# Matching the volume per atom of InAs (zinc blende) to a target value through the strain along [111] under uniaxial stress

The aim is a volume per atom of 28.243 Å³ for InAs (zinc blende), within 0.010 Å³. The strain along [111] under uniaxial stress required is searched for with GFN1-xTB in tblite. Calculations are available for -1, 0, +1 and +2 % only.

The search is started at 0 %, which gives 28.157 Å³.

It is known that stretching a crystal usually gives it more volume. As the current value is too low, +1 % is run next and gives 28.236 Å³.

This is within the tolerance, and the search is ended.